## Matching a set minimum optical phonon frequency across crystals of two elements

The target is a minimum optical phonon frequency of 414.88 cm⁻¹, within 8.00 cm⁻¹. The candidates are 12 crystals of two elements. One candidate at a time is calculated with r2SCAN in GPAW 26.7.0. The table below lists one value per candidate. That value is the bulk modulus, taken from earlier calculations.

```
candidate             bulk modulus (GPa)
K3Bi (Fm-3m)                          14
Mg2Ni (antifluorite)                  58
PdS (P4_2/mmc)                       109
SiGe (P-6m2)                          85
SiGe (NiAs type)                      82
Si3Sn (P3m1)                          76
ScB2 (P6/mmm)                        193
Al2Pt (antifluorite)                 140
SrPd2 (cubic Laves)                   91
NbAs (I4_1md)                        172
ZrZn3 (Cu3Au type)                   106
TiAl (P4/mmm)                        123
```

Earlier results for crystals of two elements show a trend. Those with a higher bulk modulus mostly have a higher minimum optical phonon frequency. This guides the choice of candidate.

1. First, Al2Pt is calculated. It gives 236.30 cm⁻¹.
2. The target is higher. Hence ScB2 is tried, whose bulk modulus is higher at 193 GPa. Its value is 419.61 cm⁻¹.

The crystal matches the target within the tolerance. No further candidates are needed.